A crystal with a chosen volume per atom among crystals of two elements

We search 11 crystals of two elements for one with a volume per atom of 28.13 Å³ within 1.00 Å³, calculating the volume per atom with PBE in VASP 6.6.1 for one candidate at a time. Each candidate's mean atomic mass, known in advance, appears in the table below.

```
candidate   structure  mean atomic mass (u)
CaH3       Cu3Au type                    11
TaTe        rock salt                   154
HfTa             Cmcm                   180
Sb3Se2         P6/mmm                   105
Sc3C       Cu3Au type                    37
Sn4Te           Pm-3m                   120
K2H              Cmmm                    26
Cu4Mo          I4/mmm                    70
Sn5H            F-43m                    99
Ti2B           I4/mcm                    36
SiC3           I4/mmm                    16
```

For crystals of two elements, earlier results link a higher mean atomic mass to a larger volume per atom in most cases, which directs the search.

For Cu4Mo, the first candidate, we obtain a volume per atom of 16.18 Å³.

The value falls short of the target, and we choose Sn4Te, whose mean atomic mass is higher at 120 u. It gives 40.28 Å³.

The straight line through the last two results meets the target at a mean atomic mass of about 95 u, so Sn5H, with 99 u, comes next. It gives 27.78 Å³.

This crystal therefore matches the target of 28.13 Å³, and the search stops after three runs.